The target is a maximum zone-centre phonon frequency without LO shift of 186.7 cm⁻¹, within 20.0 cm⁻¹. The candidates are 13 crystals of three elements. Each is calculated in turn with AM05 in SIESTA.

The table below lists the known mean atomic mass of each candidate.

<table>
<tr><th>candidate</th><th>structure</th><th>mean atomic mass (u)</th></tr>
<tr><td>Rb2NiTe2</td><td>Immm</td><td>97</td></tr>
<tr><td>KMgAs</td><td>P4/nmm</td><td>46</td></tr>
<tr><td>AgAu3O2</td><td>R-3m</td><td>122</td></tr>
<tr><td>LiCdAg6</td><td>P4/mmm</td><td>96</td></tr>
<tr><td>Si2Ge3Pb</td><td>I-4m2</td><td>80</td></tr>
<tr><td>CaIn2Te4</td><td>I-4</td><td>111</td></tr>
<tr><td>AlGaCo2</td><td>P4/mmm</td><td>54</td></tr>
<tr><td>ZnSnN2</td><td>R3m</td><td>53</td></tr>
<tr><td>MgZnO2</td><td>R3m</td><td>30</td></tr>
<tr><td>Na2NiO2</td><td>I4/mmm</td><td>27</td></tr>
<tr><td>ZnSiN2</td><td>P3m1</td><td>30</td></tr>
<tr><td>CuAgCl2</td><td>P3m1</td><td>61</td></tr>
<tr><td>LiZnAs</td><td>half-Heusler</td><td>49</td></tr>
</table>

The choice rests on earlier results for crystals of three elements. There, a higher mean atomic mass mostly comes with a lower maximum zone-centre phonon frequency without LO shift.

The first calculation is for MgZnO2. It yields 547.6 cm⁻¹.

This is too high. So a crystal with a higher mean atomic mass comes next. That is Si2Ge3Pb, with a mean atomic mass of 80 u. It gives 370.7 cm⁻¹.

The value is too high. We choose CaIn2Te4, whose mean atomic mass is higher, at 111 u. It returns 182.4 cm⁻¹.

This crystal fits. The search is complete after three runs.